For TaCo6W (P4/mmm), the strain along [110] under uniaxial stress is varied until the volume per atom comes to 11.733 Å³ within 0.010 Å³, with each run calculated by PET-OMat-S in UPET. We can run the calculations at -3.6, -2.4, -1.2 and 0 %, and at no other settings.

At 0 %, the first result is 11.806 Å³.
So far the result is too high. It is known that stretching a crystal usually gives it more volume. Following this, the search moves to -1.2 % and obtains 11.736 Å³.
That is close enough to 11.733 Å³, and the search stops after two runs.